To find the share of Ti replaced by Hf that gives Ti3CrN4 (P4/mmm) a density of 6.7 g/cm³ (within 0.3 g/cm³), we ran a series of PET-OMat-S calculations in UPET 0.3.1. Keep in mind that the calculations are available at 0, 16.7, 50, 83.3 and 100 % and at no other settings.

Run 1 is at 100 % and yields 12.0 g/cm³. Starting from an extreme setting, the first result was too high. Settings on that side are exhausted by definition, so we move inward to 50 %. The result there is 9.0 g/cm³.

A straight line through the last two runs reaches the target at about 12 %. The nearest available setting is 16.7 %, which gives 6.7 g/cm³. This falls inside the tolerance, so no further runs are needed. In total the search took three runs.